12 crystals that contain silicon are candidates. Target Debye temperature: 174.4 K, within 20.0 K. Each is calculated in turn with MACE-MPA-0 in MACE.

Mean atomic mass, already known, for each candidate:

```
candidate          structure  mean atomic mass (u)
ScCo4Si                P-6m2                    51
SiGe2SnO8               Pmmm                    35
TiVSi           half-Heusler                    42
Mg2SiGeN4                 Pc                    26
Si3Sb4                 Fd-3m                    82
Al4CoNi3Si4           P2_1/m                    38
Ba4SiGe3O12               P1                    49
AlNi2Si               P4/mmm                    43
Si3Ge2SnC2                Cm                    47
GdYSi4                 I-4m2                    60
Co2NiPtSi8              C2/m                    50
Na2Ga2Si3GeO12            P1                    27
```

Earlier results for crystals that contain silicon show that those with a higher mean atomic mass mostly have a lower Debye temperature. This guides the choice. Beginning with GdYSi4, the result is 329.3 K. The result is too high, so Si3Sb4 follows, its mean atomic mass higher at 82 u. Result 179.4 K. This is the crystal sought, found after two runs.